Among 13 crystals that contain sulfur, the search is for a crystal with an effective hole mass of 0.140 mₑ, allowing 0.030 mₑ. Each candidate's effective hole mass is computed in turn with PBE in CP2K.

Previous calculations have established the band gap of all the candidates, which are summarised in the table below.

| candidate | band gap (eV) |
|---|---|
| Cd6TeSe3S2 (C2) | 0.512 |
| MgGa2Se2S2 (C2) | 2.009 |
| Cd6Te4SeS (P3) | 0.321 |
| Nb2B2SO7 (Cm) | 0.896 |
| AlGa2InS6 (R3) | 0.724 |
| Zn5HgS6 (P3m1) | 0.850 |
| MgAg2SiS4 (Pmn2_1) | 1.473 |
| TaPb2BiS6 (C2/m) | 0.474 |
| MgPb2SeS2 (I4/mmm) | 0.957 |
| Na3Li4AgS4 (P-43m) | 2.180 |
| Sc2GeSe3S (Imm2) | 0.470 |
| ZnCd3S4 (P-4m2) | 1.128 |
| Na2Nb2S3O3 (R3) | 1.093 |

In crystals that contain sulfur, as earlier calculations show, a larger band gap mostly coincides with a larger effective hole mass. The search takes this tendency as its guide. Beginning with Sc2GeSe3S, the effective hole mass is found to be 0.515 mₑ. Since the value is too high, the next candidate should have a smaller band gap. Cd6Te4SeS, with 0.321 eV, gives 0.140 mₑ. This crystal is therefore the one sought, and the search ends here.